The search asks which of 13 crystals of three elements has a Debye temperature of 433 K, within 10 K. The Debye temperature is calculated with MACE-MPA-0 in MACE 0.3.16, one candidate at a time. The table below gives the mean atomic mass of each candidate, which was already known before the search began.

| candidate | structure | mean atomic mass (u) |
|---|---|---|
| ZrGeO4 | R-3m | 38 |
| CoRu2Si6 | Immm | 48 |
| Sr3Pt2O7 | C2/m | 64 |
| TaVCo6 | Cmme | 73 |
| Lu2Se2S | P-6m2 | 108 |
| HfGeO4 | I-4m2 | 53 |
| TiAlCu | Imma | 46 |
| Ag4SO | P-43m | 80 |
| Mg6SnO7 | R-3m | 27 |
| In3Ru2Pb | Pmma | 126 |
| Al3As2P | Imm2 | 44 |
| CoCuPd | P-3m1 | 76 |
| ZrHf3N4 | P4/mmm | 85 |

The choice of candidates followed a trend seen in earlier results for crystals of three elements, where a higher mean atomic mass mostly comes with a lower Debye temperature.

The search starts with Sr3Pt2O7, whose Debye temperature comes out at 353 K.

Since the value lies below the target, the search moves to a lower mean atomic mass and takes CoRu2Si6 (48 u), which yields 451 K.

A straight line through the last two results puts the target at a mean atomic mass of about 51 u. Of the candidates left, HfGeO4 comes closest, with 53 u, and gives 432 K.

With this the search ended, since this crystal meets the target of 433 K, after three runs in total.